Calculations with PBEsol in VASP 6.6.1 were used to locate the share of Al replaced by In at which the volume per atom of ScAl3 (Cu3Au type) came to 20.2 Å³, within 0.3 Å³. Only the settings 0, 33.3, 66.7, 83.3 and 100 % were available for the calculations.

A first calculation was performed at 100 % and yielded 22.1 Å³. An extreme setting was used first, and its result was too high. This left settings on one side only. Of these, 83.3 % was calculated next, with a result of 21.2 Å³.

A linear estimate from the last two runs placed the target near 65 %. The run at 66.7 %, the closest available setting, yielded 20.2 Å³. This met the target of 20.2 Å³ within the tolerance, completing the search after three runs.